PBE+D3 calculations in CP2K 2026.2 are used to find the thickness of a film with (100) faces at which Na2BiSbO4 (C2) has a minimum direct gap of 1.49 eV, to within 0.03 eV. Geometry relaxation was done separately, with PBE. Only the settings 5.9, 8.8, 11.8 and 14.7 Å are open for runs.

Run 1 at 11.8 Å yields 1.57 eV. The value is above the target, and the direction is not yet known. Second run at 8.8 Å gives 1.79 eV. That went the wrong way. Trying 14.7 Å instead gives 1.48 eV. This meets the target within the tolerance, and no further runs are needed.